### Target mean nearest-neighbour distance for CeCuAgGe2 (I-4m2): search over biaxial strain in the (001) plane

The aim is to find the biaxial strain in the (001) plane at which the mean nearest-neighbour distance of CeCuAgGe2 (I-4m2) reaches 2.6585 Å, within 0.0006 Å. This is determined by calculations with PBE in GPAW 26.7.0. Runs can be performed at -1, -0.5, 0, +0.5 and +1 %, and at no other setting.

Starting at +0.5 %, the calculation returns 2.6669 Å. It is known that stretching a crystal usually moves its atoms apart. As the value was too high, the search moved to 0 %, and the result was 2.6639 Å. A straight line through the last two runs reaches the target at about -0.90 %. The nearest available setting is -1 %, which gives 2.6583 Å. This lies within the tolerance of the target value, and the search ends here.